A sequence of runs with LDA in SIESTA 5.4.2 is carried out to identify the pressure at which the mean nearest-neighbour distance of HgF2 (fluorite) equals 2.31 Å within 0.01 Å. The settings considered here are restricted to 0, 2.5, 5 and 10 GPa.

An initial run is made at 0 GPa and results in 2.37 Å. It is known that pressure usually brings the atoms closer together. With the current value too high, the calculation was therefore repeated at 5 GPa, which yielded 2.34 Å. A straight line through the last two runs reaches the target at about 10.0 GPa. The nearest available setting, 10 GPa, gives 2.31 Å. The target is thus reached within the tolerance, and the search was completed after three runs.